## Finding the strain along [001] under uniaxial stress at which C (diamond) reaches a target Poisson's ratio

I looked for the strain along [001] under uniaxial stress that brings the Poisson's ratio of C (diamond) to 0.0771, within 0.0009, using PBEsol in Quantum ESPRESSO 7.5 and trying one setting after another. Runs are possible only at -1, 0, +1 and +2 %, so that is the set of settings to choose from.

The first setting was 0 %, with a result of 0.0787. This was above the target, but with only one run I could not tell which direction to take, so I tried -1 % next and got 0.0831. The value moved away from the target, so the next run was at +1 %, on the opposite side, and came out at 0.0743. The search ended without a match. The target of 0.0771 lies between the results for the neighbouring settings 0 % and +1 %, but neither comes within the tolerance. 0 % is the closer one, giving 0.0787. Interpolating linearly between the two, the target would be reached at about +0.4 %.

For reference, the table below lists every run from above in the order it was done.

| strain (%) | Poisson's ratio |
|---|---|
| 0 | 0.0787 |
| -1 | 0.0831 |
| 1 | 0.0743 |